Screening crystals that contain iodine for a given maximum zone-centre phonon frequency without LO shift

This search runs through 13 crystals that contain iodine one at a time, calculating the maximum zone-centre phonon frequency without LO shift with PBEsol in the unnamed plane-wave code, until one gives 350.4 cm⁻¹ within 20.0 cm⁻¹. Previous calculations provide the following volume per atom for the candidates.

```
candidate  structure  volume per atom (Å³)
Cs2GePbI6      Fm-3m                  44.1
Na2SiI5Br       I4mm                  38.0
K2SiI5Br        I4mm                  36.7
NaTlPb2I6     P4/mmm                  47.8
AgI         wurtzite                  33.5
K2Na3I5       I4/mmm                  37.2
CsKPb2I6      P4/mmm                  48.9
Na2PdI6        Fm-3m                  35.4
GaI3O9          P6_3                  14.2
Zn2SbI         P-6m2                  24.4
SrCaPI          Pmm2                  41.3
TlPbI3          Cmcm                  39.6
KBi4IO6       P6/mmm                  25.3
```

Among crystals that contain iodine, a larger volume per atom has mostly gone with a lower maximum zone-centre phonon frequency without LO shift in earlier results. The search uses this as a guide.

1. First, NaTlPb2I6 is calculated. Result: 124.2 cm⁻¹.
2. Too low. A crystal with a smaller volume per atom is chosen, Na2SiI5Br (38.0 Å³), and gives 337.7 cm⁻¹.

With this result inside the tolerance, the crystal is identified and the search is complete after two runs.